The question is which biaxial strain in the (0001) plane brings the volume per atom of MoSe2 (P6_3/mmc) to 20.176 Å³, within 0.090 Å³. Runs with PET-OMat-S+D3(BJ) in UPET are used to find it. The calculations are available only at the following settings: -3, -1.5, 0, +1.5 and +3 %.

The search begins at 0 %, which gives 19.780 Å³.

The value obtained so far was too low. It is known that stretching a crystal usually gives it more volume. The next run therefore used +1.5 %, on the side this points to. It gave 20.220 Å³.

The target of 20.176 Å³ is met at +1.5 %, where the result is 20.220 Å³.

Interpolation between the calculated points gives about +1.35 % for exactly 20.176 Å³.